Using GPAW with PBE0@PBE, we search for the strain along a shortest lattice vector under uniaxial stress that gives PtTe2 (single layer) a band gap of 1.556 eV, accepting any result within 0.006 eV of this value. All calculations start from crystal structures that had been relaxed beforehand with PBE. Runs are available at 0, +0.75, +1.5 and +2.25 % and at no other setting.

At 0 %, the starting point of the search, the result is 1.633 eV. The extreme setting used in the first run produced a value that was too high, which leaves only one side of the range open. The run with +0.75 % follows and gives 1.591 eV. From a straight line through the last two points, the target should lie at about +1.37 %. The closest setting that can be used is +1.5 %, which yields 1.558 eV. Since this falls inside the tolerance, the search ends, after three runs in total.

The following table gives every run of the procedure in the sequence in which it was performed.

| strain (%) | band gap (eV) |
|---|---|
| 0 | 1.633 |
| 0.75 | 1.591 |
| 1.5 | 1.558 |